For Ba3SrNb2O9 (P-3m1), the biaxial strain in the (0001) plane is sought at which the mean nearest-neighbour distance equals 2.184 Å to within 0.001 Å. The calculations employ PET-MAD-S 1.6 and were run in UPET. Calculations can be carried out only at the following settings: -1.5, 0, +1.5 and +3 %.

The initial run was made at +3 % and produced 2.195 Å. Because stretching a crystal usually moves its atoms apart, a value that is too high indicates which side of the range to pursue. The run at 0 % was chosen on that basis and yields 2.175 Å.

On a straight-line estimate through the last two results, the target lies at about +1.4 %. The next run was therefore made at +1.5 %, the nearest possible setting, and gave 2.184 Å. The result is within the tolerance, so no further runs are required.